In this exercise we look among 10 crystals of space group Cm for one with a formation energy of −0.8958 eV/atom, within 0.0300 eV/atom. The formation energy is calculated for one candidate at a time with rev-vdW-DF2 in VASP 6.6.1. Earlier calculations already give the volume per atom for each candidate, as listed in the following table.

| candidate | volume per atom (Å³) |
|---|---|
| Sn8Se3S5 | 25.71 |
| ZnSn7O8 | 17.08 |
| Al3InSe4 | 26.15 |
| Ge4Se3S | 22.77 |
| In4Sb4SeS3 | 31.24 |
| TaNbPdS6 | 19.21 |
| Bi5SbTe9 | 34.65 |
| Al3AsSeS2 | 20.69 |
| GaSbTeSe2 | 26.28 |
| AlInSe2 | 27.28 |

For crystals of space group Cm, earlier results suggest that a larger volume per atom mostly goes with a higher formation energy. This trend helps us decide which candidate to try next. We begin the search with GaSbTeSe2, obtaining a formation energy of −0.2629 eV/atom. Because the value is above the target, we look for a smaller volume per atom and take ZnSn7O8 (17.08 Å³). Its result is −1.2980 eV/atom. A straight line through the last two results puts the target at a volume per atom of about 20.65 Å³. Of the candidates left, Al3AsSeS2 is closest, at 20.69 Å³. It gives −0.4234 eV/atom. A straight line through the last two results puts the target at a volume per atom of about 18.74 Å³. Nearest remaining: TaNbPdS6 (19.21 Å³), which gives −0.9848 eV/atom. No untried candidate has a volume per atom between 19.21 Å³ and 20.69 Å³, which is the range that the results so far and the guiding rule point to for the crystal we are after. The search for a crystal meeting the target of −0.8958 eV/atom therefore finishes after four runs without a match, and the best result remains that of TaNbPdS6, at −0.9848 eV/atom.